For 9 crystals that contain lead, a minimum direct gap of 2.0 eV is sought, within 0.1 eV. One candidate at a time is calculated, using PBE in VASP 6.6.1.

The mean nearest-neighbour distance of each candidate is known from earlier calculations. The values are listed below.

| candidate | structure | mean nearest-neighbour distance (Å) |
|---|---|---|
| NbPb2BiO6 | Amm2 | 2.0700 |
| Zn2Pb3SeS4 | R3m | 2.5564 |
| MgSn2PbO6 | R3 | 2.1298 |
| Mg3SnPb2Se6 | C2/m | 2.8593 |
| HgPb4Te4Se | R3m | 3.1076 |
| Pb4Te2SeS | P2/m | 3.1151 |
| TaAlPb2O6 | P4/mmm | 2.1070 |
| Sr2TiPbO6 | Amm2 | 2.0751 |
| GePb3Te4 | P4/mmm | 3.1514 |

For crystals that contain lead, earlier results indicate that a larger mean nearest-neighbour distance mostly goes with a smaller minimum direct gap. The candidates are chosen with this in mind.

1. The search begins with TaAlPb2O6. It gives 1.6 eV.
2. This is too low. So a crystal with a smaller mean nearest-neighbour distance is taken next: NbPb2BiO6, with 2.0700 Å. It gives 2.0 eV.

This crystal is accordingly the one looked for, and no further crystals are examined.